Which of 11 crystals of four elements has a density of 6.6 g/cm³, within 0.2 g/cm³? We calculate the density for one candidate at a time, with HSE06 in the unnamed code. The table gives the known mean atomic mass of each candidate.

| candidate | structure | mean atomic mass (u) |
|---|---|---|
| Ca2Ti2S3O3 | Fmm2 | 32.01 |
| NaLi3C2O6 | P-3m1 | 13.65 |
| Ba2NbGaO6 | P4/mmm | 53.33 |
| AlInSbAs | P3m1 | 84.62 |
| ZrSnPb2O6 | Pmm2 | 72.03 |
| Sr2TiSnO6 | I4/m | 43.78 |
| Ca2Ti2S5O | Fmm2 | 35.22 |
| SrSc2HfO6 | P4/mmm | 45.20 |
| LiLuRhSb | F-43m | 101.64 |
| SrSc2TiO6 | P4/mmm | 32.14 |
| SrSc2ZrO6 | P4/mmm | 36.48 |

Earlier results for crystals of four elements show that those with a higher mean atomic mass mostly have a higher density. We use this to guide the choice.

We start with NaLi3C2O6. The result is 2.1 g/cm³. The value falls short. We choose ZrSnPb2O6, whose mean atomic mass of 72.03 u is higher. The calculation yields 8.5 g/cm³. Fit a straight line to the last two results. The target sits at a mean atomic mass of about 54.70 u. Ba2NbGaO6, with 53.33 u, is the best match left and yields 6.7 g/cm³. This crystal meets the target. No further calculation is needed.